### Searching crystals of space group P6_3/mmc for a target mean nearest-neighbour distance

This search looks for a mean nearest-neighbour distance of 2.30 Å, within 0.04 Å, among 8 crystals of space group P6_3/mmc, calculating one candidate at a time with MACE-MPA-0 in MACE.

The table lists the known mean atomic mass of each candidate.

| candidate | mean atomic mass (u) |
|---|---|
| LiGePb | 95.59 |
| InHgO2 | 86.85 |
| GaPbO2 | 77.23 |
| AlGaO3 | 28.94 |
| CsTaCl3 | 84.04 |
| RbBiTe2 | 137.41 |
| BaGeO3 | 51.59 |
| FeSi | 41.97 |

Within crystals of space group P6_3/mmc, earlier results indicate that the mean nearest-neighbour distance is mostly larger where the mean atomic mass is higher. This guides which candidate comes next.

First calculated is GaPbO2: 1.98 Å. Since the result lies below the target, LiGePb comes next, with a higher mean atomic mass of 95.59 u. Its value is 2.99 Å. A linear estimate gives a mean atomic mass of about 83.05 u for the target. Among those left, CsTaCl3 with 84.04 u is closest, and its value is 2.75 Å. The search closes here. From the results and the rule used to pick candidates, the wanted mean atomic mass lies between 77.23 u and 84.04 u, and none of the untried crystals has a value in that range. Closest so far: GaPbO2, with 1.98 Å.